## Screening elastic constants C11 of crystals of space group P-6m2

Which of 12 crystals of space group P-6m2 has an elastic constant C11 of 159.9 GPa, within 20.0 GPa? Candidates are calculated one at a time with PET-MAD-S 1.6 in UPET. Previous calculations give these mean nearest-neighbour distances for the candidates.

\begin{tabular}{lr}
\hline
candidate & mean nearest-neighbour distance (Å) \\
\hline
Ga2CuGeN4 & 1.905 \\
HfNbC2 & 2.268 \\
Ta2Nb3C5 & 2.268 \\
HfGaP2F & 2.324 \\
Mg2MoC2F & 2.015 \\
InAu2Sb & 2.826 \\
Ge2Pb & 2.570 \\
Na6CS & 2.636 \\
La2SnS2N2 & 2.508 \\
HfMo3N4 & 2.167 \\
Ba2Ag2CS & 2.708 \\
Cs4PCl & 3.532 \\
\hline
\end{tabular}

Within crystals of space group P-6m2, earlier results mostly pair a larger mean nearest-neighbour distance with a lower elastic constant C11. The selection follows this.

Starting with InAu2Sb, the result is 115.4 GPa. Since this falls short, a candidate with a smaller mean nearest-neighbour distance is chosen: Ba2Ag2CS (2.708 Å), which returns 80.4 GPa. This goes the wrong way, with Ba2Ag2CS further from the target than the previous candidate. More than mean nearest-neighbour distance matters here, and the search carries on. With the value too low, La2SnS2N2 comes next for its smaller mean nearest-neighbour distance of 2.508 Å, and it gives 156.5 GPa. This is the crystal we were looking for, so the search stops here.